Using PBEsol in CP2K, candidates from 10 crystals of space group Cm that contain carbon are calculated one after another to find a density of 2.99 g/cm³, within 0.20 g/cm³.

Each candidate's mean atomic mass, known beforehand, appears in the table below.

| candidate | mean atomic mass (u) |
|---|---|
| TaSi4Ge4C | 60 |
| SiGe2C | 46 |
| SiSn2C | 69 |
| SiPb2C | 114 |
| Hf8C3N3 | 108 |
| Si4Ge2Pb3C5 | 67 |
| Si6GeC | 32 |
| Si4Ge4SnC | 53 |
| Ta3Si4Ge2C5 | 61 |
| HfSnC2 | 80 |

Guiding the choice is a trend seen in earlier results for crystals of space group Cm that contain carbon, where a higher mean atomic mass mostly goes with a higher density.

A first calculation, for SiGe2C, yields a density of 4.70 g/cm³. With the result too high, Si6GeC is chosen for its lower mean atomic mass of 32 u. It yields 2.93 g/cm³. Here the search stops, since this crystal meets the target within the tolerance.